The mean nearest-neighbour distance across crystals of two elements and how to hit a target

We search 11 crystals of two elements for a mean nearest-neighbour distance of 3.31 Å, within 0.04 Å, calculating one candidate after another with PBEsol as implemented in VASP 6.6.1.

We already know the mean atomic mass of each candidate, collected in the table below.

| candidate | mean atomic mass (u) |
|---|---|
| Cd3Sb2 (Pn-3m) | 116.2 |
| OsSe2 (rutile) | 116.1 |
| Cu6Au (R-3m) | 82.6 |
| LiF (zinc blende) | 13.0 |
| Y2O3 (P6/mmm) | 45.2 |
| MoP (I4_1md) | 63.5 |
| LaPd3 (Cu3Au type) | 114.5 |
| SnO2 (P1) | 50.2 |
| AgAs (NiAs type) | 91.4 |
| SmCd (CsCl type) | 131.4 |
| PtRu3 (Imm2) | 124.6 |

Earlier work on crystals of two elements suggests a helpful rule for them: where the mean atomic mass is higher, the mean nearest-neighbour distance is mostly larger as well. This guides the choice.

We begin with LaPd3, whose mean nearest-neighbour distance comes out as 2.93 Å. That is too low, so we turn to a crystal with a higher mean atomic mass: SmCd, whose mean atomic mass is 131.4 u. It gives 3.30 Å. That settles it: this is the crystal the search set out to find.